The goal is to find the biaxial strain in the (0001) plane at which the density of Zn2Cd3Hg2Te7 (R3m) comes to 5.893 g/cm³, give or take 0.009 g/cm³. The tool for this is PBE, run in VASP. Runs were possible at a fixed set of values, namely 0, +0.75, +1.5 and +2.25 %.

We start at 0 %. The result is 6.061 g/cm³. The value stands too high at this point. Because stretching a crystal usually lowers its density, the right move is clear. The search goes to +0.75 %. There it finds 6.003 g/cm³.

Following a straight line through the last two points leads to about +2.17 %. The nearest setting on offer is +2.25 %, and it yields 5.890 g/cm³. That is within the tolerance, so the search ends here.